## Screening crystals of two elements by band gap

Among 10 crystals of two elements, we look for a band gap of 7.36 eV, with a tolerance of 0.10 eV. The band gap is calculated with mBJ in VASP, one crystal after another. The structures used here come from an earlier relaxation with r2SCAN.

The mean atomic mass is already known for every candidate and is listed below.

<table>
<tr><th>candidate</th><th>mean atomic mass (u)</th></tr>
<tr><td>Al2O3 (Ia-3)</td><td>20.4</td></tr>
<tr><td>ZnS (wurtzite)</td><td>48.7</td></tr>
<tr><td>RuSi (P2_13)</td><td>64.6</td></tr>
<tr><td>NbP (I4_1md)</td><td>61.9</td></tr>
<tr><td>AlP (zinc blende)</td><td>29.0</td></tr>
<tr><td>FeSi (P2_13)</td><td>42.0</td></tr>
<tr><td>In2O3 (Pbcn)</td><td>55.5</td></tr>
<tr><td>Ga2O3 (Cmcm)</td><td>37.5</td></tr>
<tr><td>ZnO (wurtzite)</td><td>40.7</td></tr>
<tr><td>Si5Ge3 (Cm)</td><td>44.8</td></tr>
</table>

Earlier work on crystals of two elements shows that their band gaps mostly fall as their mean atomic masses grow, so the mean atomic mass of a candidate is a fair guide to its band gap. We start with FeSi, which gives 0.37 eV. This is too low, so we go to a crystal with a lower mean atomic mass: Al2O3, whose mean atomic mass is 20.4 u. It gives 7.40 eV. The search ends here, since this crystal is the one sought.